Calculations with GFN1-xTB in tblite were used to find, among 14 zinc-doped crystals that contain phosphorus, one whose change in volume per atom is 0.5 %, within 0.1 %. One candidate was calculated at a time.

The distance to the site's neighbours of each candidate is known from earlier calculations and is listed below.

```
candidate,crystal structure,defect,mean distance to neighbours (Å)
Al4InAs2P3,Imm2,"Zn-doped, cell of 30 atoms",2.585
Al3Ga2AsP4,R3m,"Zn-doped, cell of 30 atoms",2.545
Al4As3P,P-43m,"Zn-doped, cell of 32 atoms",2.542
Al2Ga5As6P,R3m,"Zn-doped, cell of 42 atoms",2.552
AlP,I-4m2,"Zn-doped, −2% biaxial strain in the (001) plane, cell of 32 atoms",2.517
AlGaInP3,C222_1,"Zn-doped, cell of 24 atoms",2.535
Al2In5AsP6,Imm2,"Zn-doped, cell of 28 atoms",2.575
Al2InP3,P3m1,"Zn-doped, cell of 24 atoms",2.559
AlInAsP,R3m,"Zn-doped, −1.5% biaxial strain in the (0001) plane, cell of 28 atoms",2.510
AlGa2In2P5,R3m,"Zn-doped, cell of 30 atoms",2.547
GaAlP2,Cm,"Zn-doped, cell of 24 atoms",2.530
In7As6P,R3,"Zn-doped, cell of 28 atoms",2.524
Al2Ga2As3P,R3m,"Zn-doped, cell of 32 atoms",2.514
Al2GaAsP2,P3m1,"Zn-doped, cell of 24 atoms",2.531
```

Earlier results for zinc-doped crystals that contain phosphorus show that those with a larger distance to the site's neighbours mostly have a larger change in volume per atom, and this was used to guide the choice of candidates.

The search was started with Zn-doped In7As6P, which gave -0.8 %. Too low a result was obtained, and the next candidate, Zn-doped Al2In5AsP6, was picked for its larger distance to the site's neighbours of 2.575 Å. Its result is 1.2 %. From a straight line through the last two results, a distance to the site's neighbours of about 2.557 Å would be needed. Zn-doped Al2InP3, with 2.559 Å, is the closest of those left and gave 1.2 %. To bring the result down, Zn-doped GaAlP2 was taken next, as its distance to the site's neighbours of 2.530 Å is smaller. It gave 0.4 %. The target of 0.5 % is met within the tolerance, so this crystal is the one that was sought.